**Which of the crystals that contain boron has the wanted minimum direct gap?**

Which of 9 crystals that contain boron has a minimum direct gap of 5.22 eV, within 0.20 eV? The minimum direct gap is calculated with r2SCAN in GPAW 26.7.0, one candidate at a time.

Known from earlier calculations, the mean nearest-neighbour distance of each candidate is given in the following table.

```
candidate,mean nearest-neighbour distance (Å)
B2SbAs (Pm),2.1173
BaAl2B2O7 (R32),1.5651
Al5BN6 (P3m1),1.8032
Sc2InBN4 (P3m1),1.9050
BSi2As (I-42d),2.1189
BP (wurtzite),1.9596
GaBSbAs (R3m),2.2284
B2BiAs (P-4m2),2.1790
BPO4 (I-4),1.4763
```

Earlier results for crystals that contain boron show that those with a larger mean nearest-neighbour distance mostly have a smaller minimum direct gap, and this guides the choice. As a first candidate, BP gives 2.90 eV. Since the result is too low, we pick a crystal with a smaller mean nearest-neighbour distance, namely Al5BN6 (1.8032 Å), and get 4.70 eV. Too low. A smaller mean nearest-neighbour distance is needed, so BaAl2B2O7 (1.5651 Å) is next, giving 5.30 eV. Since the result lies within the tolerance, the search is over and this crystal is the one sought.